Goal: one of 10 antimony-doped crystals that contain tin with a substitution energy of 0.4 eV, within 0.1 eV. Candidates are calculated singly with MACE-MPA-0 in MACE.

For each candidate, the distance to the site's neighbours from earlier calculations is:

```
candidate,crystal structure,defect,mean distance to neighbours (Å)
Si7Sn,P-43m,"Sb-doped, cell of 32 atoms",2.58
Au5Sn,R32,"Sb-doped, cell of 24 atoms",3.02
Si4Ge3Sn,Cm,"Sb-doped, cell of 32 atoms",2.63
Cu2ZnSnS4,I-4,"Sb-doped, cell of 32 atoms",2.59
MgZnSn4O10,Amm2,"Sb-doped, cell of 48 atoms",2.04
NaSn5,P-42_1m,"Sb-doped, cell of 24 atoms",3.43
ZnSnO3,R3c,"Sb-doped, cell of 40 atoms",2.28
Si3Ge3Sn2,Cm,"Sb-doped, cell of 32 atoms",2.67
CuAuSnBi,P3m1,"Sb-doped, cell of 36 atoms",2.88
CdSnAs2,I-42d,"Sb-doped, cell of 32 atoms",2.69
```

Earlier results for antimony-doped crystals that contain tin show that those with a larger distance to the site's neighbours mostly have a smaller value of substitution energy. I use this to choose the next candidate.

I start with Sb-doped MgZnSn4O10, which gives 0.9 eV. That is too high, so I take a crystal with a larger distance to the site's neighbours next: Sb-doped ZnSnO3, whose distance to the site's neighbours is 2.28 Å. It gives 2.0 eV. With Sb-doped ZnSnO3 the result went the wrong way, which shows that the distance to the site's neighbours is not the only factor. I carry on. Since the value exceeded the target, Sb-doped Au5Sn, with its larger distance to the site's neighbours of 3.02 Å, was taken next, giving 0.4 eV. The result lies within the tolerance, so this crystal is the one sought.